**Adjusting the pressure to set the lattice parameter c of RuGeSe4 (Cmmm)**

The question was at which pressure the lattice parameter c of RuGeSe4 (Cmmm) would reach 3.8619 Å, within 0.0010 Å. Calculations with PET-OMAD-S in UPET 0.3.1 were used to answer it. Calculations could be performed at 0, 0.5, 1 and 2 GPa, and at these settings alone.

A first run was made at 0 GPa. It gave 3.8641 Å.

The current result was too high. As pressure usually shortens the lattice parameters, the setting was moved to 0.5 GPa, where the value came out at 3.8590 Å. Neither of the neighbouring settings 0 GPa and 0.5 GPa gave a result within the tolerance, although the target of 3.8619 Å lay between them. Of the two, 0 GPa was closer, with 3.8641 Å. By a straight line between the results, the target corresponded to about 0.22 GPa.